The question is at which strain along [110] under uniaxial stress the density of Ba4Sb2O (I4/mmm) equals 5.460 g/cm³, to within 0.008 g/cm³. It is answered by PBE+D3(BJ) calculations carried out in SIESTA 5.4.2. Runs are available only at the following settings: -3, -1.5, 0, +1.5 and +3 %.

The initial calculation at 0 % yields 5.415 g/cm³. Because stretching a crystal usually lowers its density, and the value obtained so far is too low, the search moves to -3 %. This run gives 5.497 g/cm³. A straight line through the two most recent results crosses the target at approximately -1.6 %. Calculated at -1.5 %: 5.456 g/cm³. This meets the target within the tolerance, which concludes the search.